Which share of Ga replaced by Cd gives Ga3Pt2 (P-3m1) a distance to the site's neighbours of 2.7334 Å? The tolerance is 0.0010 Å. Runs with r2SCAN in the unnamed code settle this. The permitted settings are 0, 3.7, 5.56 and 11.11 %. Runs at other settings are not possible.

At 3.7 % the result is 2.7305 Å. This falls short of the target. A second setting is tried to see the trend. At 11.11 % the result is 2.7493 Å. A linear estimate from the last two runs puts the target near 4.8 %. The run is made at 5.56 %, the closest setting. The result is 2.7329 Å. The tolerance is met. The search is complete after three runs.

Every run is listed in the table that follows. The rows keep the order in which the runs were made.

```
share replaced (%)  mean distance to neighbours (Å)
3.7                                          2.7305
11.11                                        2.7493
5.56                                         2.7329
```